Our aim was to find a candidate among 12 crystals that contain yttrium with a basal-plane product of resistivity and mean free path within 0.400 ×10⁻¹⁶ Ω m² of 20.317 ×10⁻¹⁶ Ω m². The calculations were done one crystal at a time in VASP 6.6.1 with PBE.

Earlier calculations give us the volume per atom of each candidate, listed in the following table.

```
candidate	volume per atom (Å³)
YNi2B2C (I4/mmm)	10.9
YAg2 (I4/mmm)	21.7
YNi2P2C (I4/mmm)	13.5
YB2 (P6/mmm)	12.1
YCo2Si2 (I4/mmm)	14.7
YCd2Ge2 (P-3m1)	23.7
YAl2Ge2 (P-3m1)	21.0
YNi2P2 (I4/mmm)	14.2
YAs (rock salt)	24.7
YGa2Ni2C (I4/mmm)	15.4
YAu2 (I4/mmm)	21.2
YOs2Si2 (I4/mmm)	16.9
```

For crystals that contain yttrium, a larger volume per atom usually goes along with a larger basal-plane product of resistivity and mean free path, based on earlier results. This helped us choose the next candidate.

1. For YAl2Ge2, our first candidate, we get a basal-plane product of resistivity and mean free path of 13.152 ×10⁻¹⁶ Ω m².
2. The value is below the target, so we picked YCd2Ge2, which has a larger volume per atom (23.7 Å³). Its result is 17.826 ×10⁻¹⁶ Ω m².
3. The result is too low. YAs, with a volume per atom of 24.7 Å³, is a candidate with a larger volume per atom, and it gives 68.051 ×10⁻¹⁶ Ω m².

We made three runs in total and did not find the crystal we were after. From what we have seen so far, and following the rule that guided the search, its volume per atom should be somewhere between 23.7 Å³ and 24.7 Å³. Unfortunately, no candidate we have not tried yet lies between those two values. The best we managed was 17.826 ×10⁻¹⁶ Ω m², for YCd2Ge2.